We want the minimum direct gap of BaCaW2O8 (I-4) to be 4.16 eV, within 0.01 eV. The question is which pressure gives this. Calculations with LDA in SIESTA answer it. Before these calculations, the structures had been relaxed with r2SCAN. The runs can be done at 0, 5, 10 and 15 GPa. No other settings are possible.

Start with 0 GPa. The calculation returns 4.19 eV. Since the first run sits at the end of the range and gives a value that is too high, only one direction is open. We try 5 GPa. This gives 4.16 eV. Done. The setting 5 GPa gives 4.16 eV, which meets the target of 4.16 eV.